Search among crystals that contain sodium for a specified band gap

The aim was to find which of 12 crystals that contain sodium has a band gap of 4.7 eV to within 0.2 eV. Candidates were calculated one after another with Elk at the LDA level. Prior to these calculations, all structures were relaxed at the r2SCAN level.

The table below summarizes the mean atomic mass of the candidates, which was known prior to the search.

```
candidate  structure  mean atomic mass (u)
Na2ClF        P4/mmm                  25.1
K2Na2I2O      I4/mmm                  56.3
Na3ClO         Pm-3m                  24.1
NaCl       rock salt                  29.2
Na4HgSb2        R-3m                  76.6
NaBr       rock salt                  51.4
Na3Sb       P6_3/mmc                  47.7
NaTaN2          R-3m                  58.0
Na4HgP2         R-3m                  50.6
Na4Ag5P3         P-1                  60.4
NaTaP2          R-3m                  66.5
NaCrSe2         R-3m                  58.2
```

The choice of the next candidate was based on earlier results for crystals that contain sodium, according to which a higher mean atomic mass is mostly accompanied by a smaller band gap.

Initially, Na2ClF was calculated, and its band gap was found to be 5.0 eV. A crystal with a higher mean atomic mass was required, since the result was too high. For Na3Sb, with 47.7 u, the calculation yielded 0.3 eV. The value being below the target, the next candidate was NaCl, which has a lower mean atomic mass (29.2 u). It gave 4.8 eV. Agreement within the tolerance was thereby obtained, and the search among the crystals was ended after three runs.